**Search over biaxial strain in the (100) plane for a target volume per atom in NiPt2IrSi4 (Pm)**

Using UPET with PET-OMat-S, we locate the biaxial strain in the (100) plane at which NiPt2IrSi4 (Pm) reaches a volume per atom of 14.98 Å³ to within 0.05 Å³. The available settings are limited to -3, -1.5, 0, +1.5 and +3 %.

We start at 0 % and obtain 14.38 Å³. So far the result is too low. From physics, stretching a crystal usually gives it more volume. This points to +1.5 %, and the run gives 14.66 Å³.

From a straight line through the two most recent runs, the target lies at roughly +3.2 %. At +3 %, the closest available setting, we find 14.96 Å³. This satisfies the tolerance, and the search concludes.